The aim here is to find the biaxial strain in the (010) plane at which the band gap of Y2SiGeO7 (Cm) reaches 4.44 eV, within 0.01 eV. This is done with calculations using PBE in VASP. Calculations can only be carried out at the following settings: -1, -0.5, 0, +0.5 and +1 %.

The value at 0 %, the first setting tried, is 4.40 eV.

So far the value is too low, and one run cannot tell which way to go. The second run, at -0.5 %, gives 4.42 eV.

A straight line through the last two runs reaches the target at about -1.00 %. The nearest setting available is -1 %, which gives 4.44 eV.

This result is close enough to the target of 4.44 eV, and the search stops after three runs.